**Selecting from crystals of space group Cm by their volumes per atom**

Among 16 crystals of space group Cm, the task is to identify a crystal whose volume per atom equals 16.603 Å³ within 0.500 Å³. Each candidate in turn is calculated with PET-OMAD-S in UPET 0.3.1.

The following table gives the mean atomic mass of each candidate, which is known beforehand.

```
candidate      mean atomic mass (u)
Cu3Ag2Pt                        100
Si9SnC2                          33
Si6SnC3                          32
AlIn2BP4                         49
HfCu                            121
AlGa2In3As3P3                    69
WMo2Si5Ge                        65
Zn2Cd3HgS6                       72
Al3B3P2N4                        19
MgZn2CdTe4                       97
AlInB4Sb6                        76
Si2GeSn                          62
Sc3Al2BN6                        24
Al4W                             58
TaNbSb2                         129
Si2GeSnPbC3                      61
```

The choice was guided by a trend seen in earlier results for crystals of space group Cm, namely that a higher mean atomic mass mostly comes with a larger volume per atom.

The search begins with AlInB4Sb6, for which the calculation gives 21.904 Å³. With the result too high, AlIn2BP4 is chosen next for its lower mean atomic mass of 49 u. It gives 20.154 Å³. As this is above the target, the next candidate is Sc3Al2BN6, whose mean atomic mass of 24 u is lower. Its calculation yields 11.928 Å³. By a linear estimate from the last two runs, the target lies at a mean atomic mass of about 38 u. The calculation for the nearest remaining candidate, Si9SnC2 with 33 u, gives 16.661 Å³. This crystal therefore meets the target of 16.603 Å³, and no further candidates need to be examined.